Calculations with PBE+D3, carried out in SIESTA, were used to determine the biaxial strain in the (0001) plane at which the minimum direct gap of Mg3Al2O6 (R3m) equals 3.633 eV within 0.010 eV. The crystal structures were relaxed beforehand with PBEsol. The search is restricted to the computed settings, namely -1.6, -0.8, 0, +0.8 and +1.6 %.

The search begins at +1.6 %, where the result is 3.557 eV.

A value that is too low at the outermost setting leaves only one direction open. This was the outcome of the first run, and the search continued with +0.8 %, which gave 3.630 eV. The search therefore ends, having required two runs in total.